The density of CdZnS2 (P-4m2) should come to 4.617 g/cm³, give or take 0.040 g/cm³. We vary the share of S replaced by Se and compute the density with PBE in VASP. The search is limited to 0, 25, 50, 75 and 100 %. Runs at other settings are not possible.

At 0 %, the first run gives 4.369 g/cm³.

The first run used an end setting and gave a value that was too low. Only settings on one side remain. The next is 25 %, which gives 4.622 g/cm³.

That is close enough to 4.617 g/cm³. The search stops after two runs.